The question is at which pressure the lattice parameter c of TaNbCN (Cm) reaches 5.206 Å, within 0.002 Å. Calculations with PBE in SIESTA 5.4.2 answer it. No runs can be made at settings other than 0, 1.5, 3, 4.5 and 6 GPa.

A first run at 6 GPa gives 5.171 Å.

The last result was too low. It follows from physics that pressure usually shortens the lattice parameters. The search accordingly proceeds to 3 GPa. The run gives 5.188 Å.

Drawing a straight line through the last two runs puts the target at about -0.2 GPa. The run is made at 0 GPa, as close as possible. It gives 5.206 Å.

This value is within the tolerance around the target of 5.206 Å. The search is complete after three runs.